Among 14 crystals of space group P2, we look for one with a formation energy of -2.17 eV/atom, to within 0.10 eV/atom. Calculations use MACE-MPA-0 in MACE 0.3.16, one candidate per run. We start from the mean nearest-neighbour distance of each candidate, known from earlier calculations:

```
candidate      mean nearest-neighbour distance (Å)
GeSnBi2Sb2Te8                                2.934
InCu3O2                                      1.942
LaTa2AlO8                                    1.954
ZrHfSi2O8                                    1.811
ZrMoSi4                                      2.580
GeSnBi2Sb2S8                                 2.615
LaLuTa2O8                                    1.998
MgHfTa2O8                                    1.967
La2TaNbO8                                    2.016
Si3GeO8                                      1.791
GeSnBi2Sb2Se8                                2.738
SiSnSe4                                      2.382
HfGe3O8                                      1.893
YScNb2O8                                     1.978
```

We choose candidates with one rule in mind: in earlier results for crystals of space group P2, those with a larger mean nearest-neighbour distance mostly had a higher formation energy. Candidate one: Si3GeO8. Result: -2.47 eV/atom. That's too low, so next is a crystal with a larger mean nearest-neighbour distance: HfGe3O8, at 1.893 Å. It gives -2.21 eV/atom. The value is within the tolerance, so the search ends with this crystal after two runs.